The goal is a minimum optical phonon frequency of 142.35 cm⁻¹, within 5.00 cm⁻¹, among 13 crystals of space group R3. We calculate candidates one by one with PET-OMat-S in UPET. The following table gives the bulk modulus of the candidates, taken from earlier calculations.

```
candidate  bulk modulus (GPa)
Ta3MoO6                 220.9
HfNi2SnO6               160.0
ScRuBi2O6               113.7
V3Al3As8                 49.2
NbVAg2O6                101.4
Ca2NbAlS6                43.5
LiNbTeO6                112.3
CrFe3Si4                193.4
FeNi2TeO6               151.1
Al3GaS6                  92.2
Mg2SiGeO6               174.9
Al2FeRuO6               179.8
Co3PdSi4                199.2
```

Earlier results for crystals of space group R3 show that those with a higher bulk modulus mostly have a higher minimum optical phonon frequency. We use this to guide the choice. We begin with Al3GaS6 and obtain a minimum optical phonon frequency of 107.11 cm⁻¹. Since the value is too low, we try FeNi2TeO6, which has a higher bulk modulus (151.1 GPa). It gives 145.71 cm⁻¹. The search therefore ends with this crystal as the one we are looking for.